The band gap of InSb3S6 (R3m) as a function of shear strain between [11-20] and [1-100]

At what shear strain between [11-20] and [1-100] would the band gap of InSb3S6 (R3m) reach 0.397 eV, within 0.006 eV? Calculations with PBE+D3(BJ) in Quantum ESPRESSO were used to find out. Only a fixed set of settings was available for the simulations: 0, +2.25, +4.5 and +6.75 %.

A first calculation at +2.25 % yielded 0.412 eV.

Too high, and with only one point the direction was unknown. A second run at +6.75 % gave 0.329 eV.

The target was bracketed by +2.25 % and +6.75 %. A run at +4.5 %, in between, gave 0.381 eV.

Although 0.397 eV fell between the values for +2.25 % and +4.5 %, neither was within the tolerance, and no setting lay between them. +2.25 % was the closer, giving 0.412 eV. A straight-line estimate between the pair placed the target at about +3.3 %.